The aim is to determine at which biaxial strain in the (0001) plane the maximum zone-centre vibration frequency of MnO (R-3m) reaches 440 cm⁻¹, within 1 cm⁻¹. This is addressed with calculations at the PBEsol level in VASP 6.6.1. Calculations are available only at -3.6, -2.4, -1.2 and 0 %.

The search begins at 0 %, where the result is 433 cm⁻¹. A value that is too low at the very edge of the range leaves only one direction open. Accordingly, −2.4 % is tried next, with a result of 440 cm⁻¹. This satisfies the tolerance. The search therefore ends, having required two runs in total.